Target: a mean nearest-neighbour distance of 2.6299 Å for SrSi2 (I4_1/amd), within 0.0030 Å. Setting varied: strain along [001] under uniaxial stress. Each run is calculated with PBE in CP2K. The workflow accepts -2.4, -1.2, 0, +1.2 and +2.4 % as settings and no others.

A first calculation at 0 % gives 2.6161 Å.

The result is too low, and because stretching a crystal usually moves its atoms apart, the search moves to +2.4 %. This run gives 2.6436 Å.

A straight line through the last two runs reaches the target at about +1.2 %. The nearest available setting is +1.2 %, which gives 2.6294 Å.

This value is close enough to the target, and the search stops here.